Search among crystals of space group P-3m1 that contain copper for a given elastic constant C33

Target: elastic constant C33 of 236.5 GPa, within 3.0 GPa, among 9 crystals of space group P-3m1 that contain copper. Method EAM, program LAMMPS, one candidate per run.

Values of mean nearest-neighbour distance for the candidates are known from earlier calculations and are given in the following table.

```
candidate  mean nearest-neighbour distance (Å)
Cu9Au2Pt                                 2.600
CoCuPd                                   2.587
CoCu                                     2.513
AlCu2Pt                                  2.619
Ta3Cu2                                   2.573
Co2NiCu3                                 2.508
NiCu2Ag                                  2.561
Co3Cu2                                   2.376
Fe8Ni3Cu                                 2.529
```

For crystals of space group P-3m1 that contain copper, a larger mean nearest-neighbour distance has mostly been found together with a lower elastic constant C33 in earlier results. The next candidate was selected on this basis.

The search begins with Cu9Au2Pt, which gives 179.8 GPa. Since the result is too low, Fe8Ni3Cu follows, its mean nearest-neighbour distance being smaller at 2.529 Å. It gives 258.6 GPa. From a straight line through the latest two points, a mean nearest-neighbour distance of about 2.549 Å is expected. NiCu2Ag (2.561 Å) is calculated next: 220.3 GPa. No untried candidate lies between 2.529 Å and 2.561 Å in mean nearest-neighbour distance, which is the range indicated for the wanted crystal by the results and the search rule. The search was therefore stopped after three runs. Closest value recorded: 220.3 GPa, for NiCu2Ag.